On the share of P replaced by Sb required for a prescribed longitudinal speed of sound of GaAlP2 (Cm)

The question addressed here is at which share of P replaced by Sb the longitudinal speed of sound of GaAlP2 (Cm) reaches 4.4 km/s, within 0.1 km/s. It is answered by PET-OMAD-S calculations in UPET 0.3.1. Calculations can be carried out only at 33.3, 50, 83.3 and 100 %.

The initial run is made at 50 % and yields 5.0 km/s.

As the result is too high and its dependence on the setting is not yet known, a second run follows at 83.3 %, which yields 4.4 km/s. The result is within the tolerance, so the search is complete after two runs.